Looking through crystals of two elements for the right elastic constant C12

The question was which of 11 crystals of two elements has an elastic constant C12 of 45 GPa, within 5 GPa. I calculated the elastic constant C12 one candidate at a time with PW91 in SIESTA. Here is the volume per atom for each candidate, taken from earlier calculations:

```
candidate,volume per atom (Å³)
SrBr2 (fluorite),34.5
Cu3Pd (Cu3Au type),12.7
SrI2 (fluorite),43.6
CdS (zinc blende),25.6
MgTe (rock salt),27.1
LaH2 (fluorite),15.1
SrCl2 (fluorite),29.1
CoSi2 (fluorite),13.0
LaP (rock salt),27.9
MgTe (zinc blende),34.9
Mo3Si (Pm-3n),14.9
```

For crystals of two elements, previous results suggest that the volume per atom and the elastic constant C12 mostly move in opposite directions. Candidates with a larger volume per atom should therefore have a lower elastic constant C12, and I chose on that basis. First up was MgTe (zinc blende), with a result of 30 GPa. Since the result was too low, I moved to a crystal with a smaller volume per atom, SrBr2 (34.5 Å³), and got 15 GPa. The result for SrBr2 moved away from the target, against the rule of thumb, so the volume per atom is clearly not all that counts. With the result too low, LaP came next because of its smaller volume per atom (27.9 Å³). It gave 26 GPa. A straight line through the last two results puts the target at a volume per atom of about 16.5 Å³. Of the candidates left, LaH2 comes nearest (15.1 Å³), and it gave 48 GPa. That matches the target of 45 GPa, so the search among the crystals ended here after four runs.